Screening of point defects in crystals that contain arsenic by change in volume per atom

We search 12 point defects in crystals that contain arsenic for a change in volume per atom of 2.274 %, within 0.200 %, calculating one candidate at a time with GFN1-xTB in tblite.

For each candidate, the distance to the site's neighbours from earlier calculations is given in the table.

<table>
<tr><th>candidate</th><th>crystal structure</th><th>defect</th><th>mean distance to neighbours (Å)</th></tr>
<tr><td>Ga5As4P</td><td>I-4</td><td>Be-doped, cell of 30 atoms</td><td>2.3217</td></tr>
<tr><td>Al4In3As3P4</td><td>R3m</td><td>Se-doped, cell of 42 atoms</td><td>2.4855</td></tr>
<tr><td>Al3Ga3As2P4</td><td>Pmm2</td><td>Sb-doped, cell of 24 atoms</td><td>2.5987</td></tr>
<tr><td>Al2Ga3As5</td><td>R3m</td><td>6.67% Sn</td><td>2.6113</td></tr>
<tr><td>Ga6SbAs5</td><td>P3m1</td><td>Cd-doped, cell of 36 atoms</td><td>2.6952</td></tr>
<tr><td>AlIn6As2P5</td><td>R3m</td><td>16.7% Si</td><td>2.4026</td></tr>
<tr><td>GaAs</td><td>zinc blende</td><td>Cd-doped, cell of 32 atoms</td><td>2.6816</td></tr>
<tr><td>Ga8SbAs7</td><td>R3m</td><td>Zn-doped, cell of 48 atoms</td><td>2.5810</td></tr>
<tr><td>AlIn2AsP2</td><td>P3m1</td><td>Te-doped, cell of 24 atoms</td><td>2.8413</td></tr>
<tr><td>Ga3InAs4</td><td>P-43m</td><td>Pb-doped, cell of 32 atoms</td><td>2.7616</td></tr>
<tr><td>Al2AsP</td><td>P3m1</td><td>S-doped, cell of 48 atoms</td><td>2.4323</td></tr>
<tr><td>Ga2InAs2P</td><td>P3m1</td><td>25% S</td><td>2.5890</td></tr>
</table>

Among point defects in crystals that contain arsenic, a larger distance to the site's neighbours has mostly gone with a larger change in volume per atom in earlier results, and the search uses this as a guide.

A first calculation for Se-doped Al4In3As3P4 gives 0.726 %. The value is too low, so we turn to Al2Ga3As5 with 6.67% Sn, whose distance to the site's neighbours is larger at 2.6113 Å. Its result is 2.239 %. With a result inside the tolerance, this is the crystal sought, found after two runs.